There are 11 crystals of three elements to choose from. The target is a formation energy of -0.6788 eV/atom, with a tolerance of 0.1000 eV/atom. The candidates are calculated one after another with MACE-MPA-0 in MACE 0.3.16.

For each candidate, the mean nearest-neighbour distance is already known from earlier work. The table shows these values.

| candidate | structure | mean nearest-neighbour distance (Å) |
|---|---|---|
| Fe2CoRu | P4/mmm | 2.4983 |
| InCuAg | P3m1 | 2.7369 |
| Co3Ni2Pd2 | R3m | 2.5356 |
| Ce2TeO2 | I4/mmm | 2.5789 |
| GeTe2O6 | P2_1/c | 1.9125 |
| TaNbO5 | I4mm | 1.9226 |
| Co3Pt2Mo5 | P4/mmm | 2.6369 |
| LiGa2Ag | Heusler | 2.7970 |
| YGaN2 | P4/mmm | 2.3140 |
| HfNbC2 | P4/mmm | 2.2820 |
| ZrCdN2 | R-3m | 2.3137 |

Among crystals of three elements, a larger mean nearest-neighbour distance mostly goes with a higher formation energy. This is known from earlier results. It helps us choose the next candidate.

The search begins with InCuAg. Its formation energy is 0.0948 eV/atom. Since the value is too high, the search moves to a smaller mean nearest-neighbour distance. The next candidate is Co3Ni2Pd2, with 2.5356 Å. It gives 0.0780 eV/atom. The last result is above the target. So I looked for a smaller mean nearest-neighbour distance. YGaN2 has a mean nearest-neighbour distance of 2.3140 Å and gives -0.6846 eV/atom. This crystal meets the target. No further candidates need to be checked.